At which biaxial strain in the (0001) plane does GaSe (P6_3/mmc) have a density of 5.034 g/cm³, within 0.009 g/cm³? To find out, we run PBE+D3(BJ) calculations in VASP at several settings. Calculations are available only at -2.25, -1.5, -0.75 and 0 %, so the answer has to be chosen from among these settings.

Starting at -2.25 %, the result is 5.209 g/cm³. We know that stretching a crystal usually lowers its density. With the value so far too high, this tells us to continue with -1.5 %, and that run yields 5.148 g/cm³.

On a straight line through the last two points, the target lies at about -0.10 %. The closest setting we can use is 0 %, and there the result is 5.033 g/cm³. With this result inside the tolerance, the search is finished.

The table below lists every run described above, in the order in which it was carried out.

| strain (%) | density (g/cm³) |
|---|---|
| -2.25 | 5.209 |
| -1.5 | 5.148 |
| 0 | 5.033 |